### Searching among films that contain cobalt for a chosen density of states near the Fermi level

The aim is to find which of 9 films that contain cobalt has a density of states near the Fermi level of 1.33 states/eV per atom, within 0.03 states/eV per atom. The density of states near the Fermi level is calculated for one candidate at a time, with LDA in the unnamed code.

Earlier calculations provide the mean nearest-neighbour distance of the candidates. The following table summarises them.

| candidate | crystal structure | film | mean nearest-neighbour distance (Å) |
|---|---|---|---|
| Co3Pd2PtO6(100) | – | 13 Å, O at the surface | 1.844 |
| CoPt(11-20) | R-3m | 5.3 Å | 2.444 |
| Al2CoCu(010) | Cmmm | 14.0 Å | 2.384 |
| FeCo2Pt(010) | C2/m | 7.7 Å | 2.396 |
| Co2MoB4(001) | Immm | 6.2 Å | 1.909 |
| LaCo2Ge(11-20) | R-3m | 6.1 Å | 2.345 |
| Co2Ni2Pd(110) | I4mm | 7.1 Å | 2.364 |
| CoRe2Mo(10-10) | – | 9 Å, Mo at the surface | 2.576 |
| Al2CoNi(110) | P4/mmm | 9.9 Å | 2.392 |

For films that contain cobalt, earlier results link mean nearest-neighbour distance and density of states near the Fermi level. Those with a larger mean nearest-neighbour distance mostly have a higher density of states near the Fermi level. This relation guides the choice.

The first calculation is for Co2MoB4(001). It yields a density of states near the Fermi level of 0.63 states/eV per atom. Being below the target, this calls for a candidate with a larger mean nearest-neighbour distance. CoPt(11-20), at 2.444 Å, gives 1.34 states/eV per atom. With this result, the target of 1.33 states/eV per atom is met within the tolerance. The crystal sought has thus been found.